### Finding a suitable minimum direct gap among crystals that contain arsenic

We ask which of 11 crystals that contain arsenic has a minimum direct gap of 0.814 eV, within 0.080 eV. The minimum direct gap is calculated with PBE in Quantum ESPRESSO 7.5, one candidate at a time.

The table below lists the mean atomic mass of each candidate, which is already known.

| candidate | structure | mean atomic mass (u) |
|---|---|---|
| Ga3AsP2 | Imm2 | 58 |
| Al3GaSb2As2 | Fmm2 | 68 |
| AlIn3As2P2 | Cm | 73 |
| Ga7As5P2 | R3m | 66 |
| Al4GaAs2P3 | Imm2 | 42 |
| Al7As5P2 | R3m | 45 |
| Cs2AgAsCl6 | Fm-3m | 66 |
| Al3InAs4 | R3m | 62 |
| Al3B2As3P2 | R3m | 39 |
| Ga7As6P | R3m | 69 |
| Cs3SbAsCl9 | P3m1 | 65 |

Within crystals that contain arsenic, earlier results link a higher mean atomic mass to a smaller minimum direct gap in most cases, which offers a guide for the search.

A first calculation on Ga3AsP2 yields 1.050 eV.

As the value is too high, the next candidate should have a higher mean atomic mass. For Al3InAs4, with 62 u, the calculation gives 0.769 eV.

Since this result falls within the tolerance, this is the crystal that was sought, found after two runs.